At what biaxial strain in the (001) plane does the volume per atom of K2PtBr4 (P4/mmm) reach 34.616 Å³, to within 0.090 Å³? This is answered with a series of r2SCAN calculations in GPAW. Calculations can be carried out only at -2, -1, 0, +1 and +2 %, so any answer is restricted to these settings.

A first calculation at 0 % returns 33.702 Å³. Because stretching a crystal usually gives it more volume and the current value is too low, the workflow selects +1 % as the next setting. It returns 34.172 Å³. The last two runs, joined by a straight line, point to about +1.9 %. Running at the nearest available setting, +2 %, gives 34.653 Å³. That is within the tolerance of the target value, and no further runs are needed.